We determine at what biaxial strain in the (0001) plane the volume per atom of Hf2CN4 (P-3m1) comes to 11.90 Å³ within a tolerance of 0.03 Å³. The calculations are carried out with LDA in GPAW 26.7.0. Only the settings 0, +1, +2 and +3 % are admissible in the runs, which means that the search proceeds over these values alone.

At 0 %, the starting point of the search, the result is 11.81 Å³. As the current result is too low and stretching a crystal usually gives it more volume, the search continues on the side this indicates, with +2 %. That run gives 12.11 Å³.

A straight line through the last two runs reaches the target at about +0.6 %. The nearest available setting is +1 %, and there the calculation gives 11.96 Å³. Between the neighbouring settings 0 % and +1 % the result passes the target of 11.90 Å³, but neither lies within the tolerance, so no setting is found. The nearest is +1 %, which gives 11.96 Å³. A linear interpolation between the two results reaches the target at roughly +0.6 %.